Searching crystals of four elements for a given band gap

Question: which of 11 crystals of four elements has a band gap of 3.02 eV, within 0.08 eV? The band gap is calculated with SCAN in VASP, one candidate at a time. Structures: relaxed first with PBEsol, a separate method. The mean atomic mass is known for all of them. It is listed below.

| candidate | mean atomic mass (u) |
|---|---|
| Sc2GaInS6 (P-6m2) | 46.7 |
| Al4TeSeO2 (Fmm2) | 43.3 |
| KScSn2O6 (P4/mmm) | 41.7 |
| LiMnPO4 (Pnma) | 22.4 |
| YSc2AlN4 (Cm) | 32.7 |
| AlInCdO4 (R3m) | 45.5 |
| Al2CuPtRu2 (P-4m2) | 85.8 |
| SrCaPb2O6 (P4/mmm) | 63.8 |
| RbMn2AsSe (I-4m2) | 69.8 |
| AlGaIn2As4 (Pmm2) | 78.3 |
| Ti6AlSiC4 (P-6m2) | 32.5 |

In crystals of four elements, the band gap is mostly smaller where the mean atomic mass is higher. Earlier results show this, and we use it to choose.

The search begins with KScSn2O6, whose band gap is 2.08 eV. The last result is too low. So a crystal with a lower mean atomic mass is next: LiMnPO4, with 22.4 u. It gives 3.03 eV. That is close enough to 3.02 eV. This crystal is the answer.